Search for a target density in a set of crystals that contain yttrium

Which of 13 crystals that contain yttrium has a density of 9.8 g/cm³, within 0.2 g/cm³? The density is calculated for one candidate at a time with r2SCAN+SOC in the unnamed plane-wave code. The table below gives the known mean atomic mass for every candidate.

| candidate | structure | mean atomic mass (u) |
|---|---|---|
| Y2Al5In | I4/mmm | 53.44 |
| Y2InPb5 | I4/mmm | 166.08 |
| YInF6 | P4/mmm | 39.71 |
| Cs2NaYBr6 | Fm-3m | 85.71 |
| Y3Mg2Zn | P-3m1 | 63.45 |
| YRh2 | cubic Laves | 98.24 |
| Y3Zn2Pd | P4/mmm | 83.98 |
| YGa2 | P6/mmm | 76.12 |
| YB3O6 | Ibam | 21.73 |
| YF3 | Fm-3m | 36.48 |
| YSc2N3 | P2_1/m | 36.81 |
| Y3Zn2Ag | P4/mmm | 84.22 |
| YN | rock salt | 51.46 |

Previous calculations on crystals that contain yttrium show that a higher density is mostly found together with a higher mean atomic mass. The next candidate is chosen with this in mind. The first result, for Y2Al5In, is 4.4 g/cm³. The last value being too low, Y2InPb5 follows, with a higher mean atomic mass of 166.08 u. It returns 9.9 g/cm³. This crystal therefore meets the requirement, and the search concludes after two runs.